A screen of crystals of three elements by effective hole mass

This part of the data set asks which of 11 crystals of three elements has an effective hole mass of 2.96 mₑ, within 0.06 mₑ. The effective hole mass is calculated for one candidate at a time with PBEsol in VASP 6.6.1.

For each candidate, the band gap is already known from previous calculations. These values are listed below.

```
candidate,structure,band gap (eV)
BaLiSb,P-6m2,0.583
LiAlO2,Pna2_1,4.927
K3BrO,Pm-3m,0.901
Hf3Ge3N8,P-6,1.582
Zn4Te3S,Cc,0.869
SrMg2Bi2,P-3m1,0.512
Ag2PtCl6,Fm-3m,1.258
MnSO4,Cmcm,1.219
Sn2Se3S,C2,1.148
AlGa4Sb5,I-4,0.294
CsGeI3,R3m,0.381
```

Within crystals of three elements, previous results show a link between the two properties: a larger band gap mostly means a larger effective hole mass. The next candidate is chosen with this in mind. The first candidate is Zn4Te3S, and its effective hole mass comes out as 0.23 mₑ. Too low, so the next choice is LiAlO2, whose band gap is larger (4.927 eV). The result is 2.94 mₑ. With this result the search is complete. It took two runs in total.